### Share of S replaced by Se as a handle on the Young's modulus of ZrTiS6 (Pm)

Task: find the share of S replaced by Se at which the Young's modulus of ZrTiS6 (Pm) reaches 55.4 GPa, within 1.0 GPa. Each trial is an rVV10 calculation in the unnamed plane-wave code. The settings that can be run are 33.3, 50, 83.3 and 100 %, and nothing in between.

The first run, at 50 %, gives 58.6 GPa. The value is too high. One run alone does not tell the direction, so we try 100 % next and get 46.0 GPa. The runs at 50 % and 100 % bracket the target. Between them, at 83.3 %, the result is 51.4 GPa. The search ends without a match. The settings 50 % and 83.3 % are next to each other among those available, and 55.4 GPa falls between their results, but neither result is within the tolerance. The nearest is 50 % at 58.6 GPa, and a linear interpolation puts the target at roughly 65 %.

All the runs from this section are collected in the following table, in the order they were carried out.

| share replaced (%) | Young's modulus (GPa) |
|---|---|
| 50 | 58.6 |
| 100 | 46.0 |
| 83.3 | 51.4 |